The aim is to find the biaxial strain in the (001) plane at which TiSi2O6 (C2) has a density of 2.611 g/cm³, within 0.008 g/cm³. The density is calculated with rigid-ion Morse in LAMMPS. The settings at which a run can be performed are -1.6, -0.8, 0, +0.8 and +1.6 %, and no intermediate values are available.

Starting point: 0 %, with a result of 2.570 g/cm³.
So far the result is too low. It is known that stretching a crystal usually lowers its density. The next setting is therefore -1.6 %, and it yields 2.647 g/cm³.
The last two runs define a straight line that meets the target at about -0.85 %. At -0.8 %, the nearest setting available, the result is 2.609 g/cm³.
With this result inside the tolerance of the target, the search is complete.